The aim is to find the biaxial strain in the (0001) plane at which Al5InN6 (P3m1) has a minimum direct gap of 2.763 eV, to within 0.010 eV. Each run uses HSE06@PBE in GPAW. Relaxation of the structures was done separately, with LDA, before the present calculations. Calculations are available only at -2.4, -1.6, -0.8 and 0 %.

Run one is made at -0.8 % and gives 2.700 eV.

The result lies below the target. To learn which way to move, a second run is made at 0 %. It gives 2.767 eV. This meets the tolerance. The search is complete.